### A prescribed maximum gap near the Fermi level for Al2GaInSb4 (Cm) and the share of Sb replaced by Te required to reach it

The share of Sb replaced by Te at which the maximum gap near the Fermi level of Al2GaInSb4 (Cm) attains 0.57 eV, to within 0.01 eV, is to be determined. For this purpose, calculations are carried out with r2SCAN using VASP. The settings open to calculation are restricted to 0, 6.25, 12.5 and 25 %.

At 0 %, the first run yields 0.75 eV. A value that is too high was obtained in the first run, which used the end point of the range of settings. The remaining settings all lie on one side of it, and 12.5 % is taken next. It gives 0.68 eV. If the last two runs are joined by a straight line, the target is reached at about 32.1 %. The nearest setting that can be used is 25 %, where the value is 0.57 eV. This is within the tolerance, and the search ends.